In this exercise we search among 8 crystals of space group I-4m2 for one whose density of states near the Fermi level is 0.318 states/eV per atom within 0.020 states/eV per atom. Each candidate is calculated in turn with PW91 in GPAW. The crystal structures used here had been relaxed beforehand with another method, PBEsol. For each candidate we already know the mean atomic mass, as shown in the following table.

```
candidate	mean atomic mass (u)
ZrCoNiSi2	53.0
GaGeSbSe4	82.9
Ga2GeTe4	103.2
TaCoNiSi2	70.9
HfCoNiSi2	70.5
TiCoNiSi2	44.3
Ga2SbAs2P	73.7
InGeSbSe4	89.3
```

Earlier results for crystals of space group I-4m2 show that mean atomic mass and density of states near the Fermi level mostly move in opposite directions, so that a higher mean atomic mass tends to go with a smaller value of density of states near the Fermi level. We use this to guide the choice among the candidates.

1. First we calculate Ga2SbAs2P and obtain a density of states near the Fermi level of 0.415 states/eV per atom.
2. Since the result is too high, we choose GaGeSbSe4, whose mean atomic mass of 82.9 u is higher. The calculation gives 0.318 states/eV per atom.

This crystal is therefore the one we were looking for.